The density of TiMoN2 (P-3m1) should reach 7.091 g/cm³, within 0.006 g/cm³. The strain along [1-100] under uniaxial stress needed for this is found from PBE calculations in VASP. Calculations are available only at the following settings: 0, +1, +2 and +3 %.

At 0 %, the first run yields 7.205 g/cm³. Because stretching a crystal usually lowers its density and the value so far is too high, +2 % is the setting to try next. It gives 7.126 g/cm³. By a linear estimate, the target lies at about +2.9 %. The next run uses the nearest available setting, +3 %, and gives 7.088 g/cm³. With this value inside the tolerance, the search is complete after three runs.